**Which number of layers gives As (R-3m) the wanted mean nearest-neighbour distance**

At which number of layers does the mean nearest-neighbour distance of As (R-3m) reach 2.4783 Å, within 0.0010 Å? We answer this with r2SCAN+D3(BJ) calculations in VASP. The setting can take the values 1, 2, 3 and 4 layers, and runs at intermediate settings are not possible.

Starting from 1 layer, the calculation returns 2.4752 Å. Run one was made at the edge of the available settings. Its value was too low, which leaves settings on one side only. Setting 3 layers comes next and gives 2.4960 Å. The results at 1 layer and 3 layers bracket the target. A run at 2 layers, between the two, yields 2.4782 Å. The result is close enough to 2.4783 Å, and no further runs are needed.